Identification of a crystal with a specified bulk modulus among crystals that contain phosphorus

PET-OMat-S calculations in UPET are used to identify, among 9 crystals that contain phosphorus, a crystal whose bulk modulus equals 80.50 GPa within 4.00 GPa. One candidate is calculated at a time.

Values of the mean nearest-neighbour distance from earlier calculations are given below for all candidates.

| candidate | structure | mean nearest-neighbour distance (Å) |
|---|---|---|
| Al2In4As3P3 | Pmm2 | 2.5263 |
| Al2In4Sb3P3 | Cm | 2.5944 |
| LuCo3P2 | P6/mmm | 2.3732 |
| GaBPN | P3m1 | 1.7879 |
| Al7Sb2As2P3 | R3m | 2.4614 |
| Al5SbAs3P | Cm | 2.4664 |
| Al2Ga2PN3 | Fmm2 | 1.9909 |
| FeMoBiP | Pm | 2.4489 |
| Al2Ga3Sb2P3 | R3m | 2.4432 |

Among crystals that contain phosphorus, a lower bulk modulus has mostly been found together with a larger mean nearest-neighbour distance in earlier work. The selection is guided accordingly. Al7Sb2As2P3 is calculated first and gives 64.19 GPa. The value falls short of the target, so a candidate with a smaller mean nearest-neighbour distance is chosen. For LuCo3P2 (2.3732 Å), 175.28 GPa is obtained. Taking a straight line through the preceding two results, a mean nearest-neighbour distance near 2.4485 Å is predicted. Among the remaining crystals, FeMoBiP (2.4489 Å) is nearest and yields 98.40 GPa. The search was concluded without a match. Based on the results obtained and the selection rule applied, the sought crystal is expected to have a mean nearest-neighbour distance between 2.4489 Å and 2.4614 Å, but no untried candidate falls within this interval. The closest result, 64.19 GPa, was obtained for Al7Sb2As2P3.